## Locating a crystal with a chosen elastic constant C44 among crystals of space group P6_3/mmc

This protocol describes a search through 11 crystals of space group P6_3/mmc for an elastic constant C44 of 59.6 GPa, within 5.0 GPa. The candidates are calculated one by one with the unnamed code at the HSE06 level.

We begin from values obtained in earlier calculations. The formation energy of each candidate is shown below.

```
candidate,formation energy (eV/atom)
LaZnSi,-0.717
MgWN2,-0.952
SrIrAs,-0.741
Ta2Al3Ni,-0.546
Ti2In,-0.150
CdWN2,-0.029
LuTaN2,-1.612
Ta2Al3Pt,-0.743
Nb2Al3Ni,-0.591
ZnWN2,-0.315
Ta2Al3Ir,-0.687
```

Among crystals of space group P6_3/mmc, a higher formation energy mostly goes with a lower elastic constant C44, as earlier results show. We use this to choose which candidate to calculate.

We start with Ta2Al3Ir and obtain an elastic constant C44 of 130.3 GPa. The result is above the target. We therefore choose a candidate with a higher formation energy, namely Ti2In (-0.150 eV/atom), and obtain 59.4 GPa. This value matches the target of 59.6 GPa, so the crystal is the one sought, and we stop here.